Selecting from sheets that contain molybdenum by ionisation energy

Which of 9 sheets that contain molybdenum has an ionisation energy of 4.928 eV, within 0.100 eV? We compute the ionisation energy one candidate at a time with HSE06@PBE in GPAW. Structures were relaxed beforehand with rev-vdW-DF2. The table lists the band gap of each candidate, taken from earlier calculations.

| candidate | form | band gap (eV) |
|---|---|---|
| MoSnO5 | single layer | 4.28 |
| MoSe2 | parallel, Se over Se | 1.91 |
| MoTe2 | turned 180°, Te over a hollow | 1.49 |
| WMoTe2Se2 | 2 layers | 1.52 |
| WMoTe4 | 3 layers | 1.27 |
| MoS2 | 2 layers | 1.86 |
| MoCl3 | 2 layers | 1.65 |
| MoSiH4N2 | single layer | 3.07 |
| WMoBr4O4 | 2 layers | 2.17 |

Among sheets that contain molybdenum, a larger band gap has mostly gone with a higher ionisation energy in earlier results. The choice follows this.

1. For MoSe2, the first candidate, the result is 5.440 eV.
2. Too high. Next is MoCl3, with the smaller band gap of 1.65 eV, giving 5.923 eV.
3. MoCl3 took the value further from the target despite its band gap, so the rule of thumb has limits here. We continue. Since the value is too high, we pick WMoTe4 with its smaller band gap (1.27 eV) and obtain 4.782 eV.
4. A straight line through the last two results puts the target at a band gap of about 1.32 eV. Closest among those left is MoTe2 (1.49 eV), which gives 4.965 eV.

MoTe2 meets the target with 4.965 eV, after four runs.